# Which of the crystals of space group P3m1 that contain bromine has the wanted effective hole mass

I was looking for one among 9 crystals of space group P3m1 that contain bromine with an effective hole mass of 0.5 mₑ, to within 0.1 mₑ. Each candidate was calculated in turn in GPAW 26.7.0 using PBE. I started from the band gap values that earlier calculations had produced for the candidates:

| candidate | band gap (eV) |
|---|---|
| Pb2SbBr | 0.40 |
| CuAgBr2 | 0.38 |
| Na2AuBr2Cl | 1.24 |
| Cs3BiSbBr9 | 2.31 |
| Na2CuBr2Cl | 1.37 |
| In2Ag4BrCl5 | 1.46 |
| Na2LiBr2Cl | 4.30 |
| LiCrAsBr | 0.49 |
| Cu2BrCl | 0.44 |

Among crystals of space group P3m1 that contain bromine, earlier results showed band gap and effective hole mass mostly rising together: a larger band gap usually meant a larger effective hole mass. This guided the choice.

My first pick was Cs3BiSbBr9, with a result of 1.4 mₑ. That was too high, so I took a crystal with a smaller band gap next: CuAgBr2, with a band gap of 0.38 eV. It gave 0.5 mₑ. The result was within the tolerance, so the search among the crystals ended here after two runs.